The runs below search 13 crystals that contain silicon for one whose bulk modulus is 35.10 GPa, allowing 7.00 GPa either way. Each run covers one candidate and uses PET-OMat-S+D3(BJ) in UPET 0.3.1. Previous calculations provide the mean nearest-neighbour distance of each candidate. They are summarised in the table below.

<table>
<tr><th>candidate</th><th>mean nearest-neighbour distance (Å)</th></tr>
<tr><td>SrCa2MgSi2 (Pmc2_1)</td><td>2.91</td></tr>
<tr><td>SiGeSn4C4 (I-4)</td><td>2.10</td></tr>
<tr><td>MgInSiN3 (Cc)</td><td>1.86</td></tr>
<tr><td>Si4GeSnN8 (Pm)</td><td>1.76</td></tr>
<tr><td>Cu2HgSiTe4 (Ama2)</td><td>2.58</td></tr>
<tr><td>SiSnSe2S2 (Pm)</td><td>2.44</td></tr>
<tr><td>ScNbSi2 (Pmn2_1)</td><td>2.52</td></tr>
<tr><td>Si3Ge3N8 (C2)</td><td>1.76</td></tr>
<tr><td>Mg2SiPbP4 (I-4)</td><td>2.36</td></tr>
<tr><td>SiGe5P6 (Cm)</td><td>2.34</td></tr>
<tr><td>TiSiC2 (P3m1)</td><td>1.93</td></tr>
<tr><td>Si7SnC8 (P3m1)</td><td>1.89</td></tr>
<tr><td>Mg4SiGeSn2N8 (P1)</td><td>1.93</td></tr>
</table>

Among crystals that contain silicon, earlier results suggest that the bulk modulus mostly falls as the mean nearest-neighbour distance rises. The search uses this to choose the next candidate.

First, Si4GeSnN8 is calculated. Its bulk modulus is 183.75 GPa.

That is above the target. The next candidate therefore has a larger mean nearest-neighbour distance: Cu2HgSiTe4, at 2.58 Å, which gives 54.33 GPa.

Too high, so the next choice is SrCa2MgSi2, whose mean nearest-neighbour distance is larger (2.91 Å). The result is 38.53 GPa.

The search stops here, since this crystal is the one that was looked for.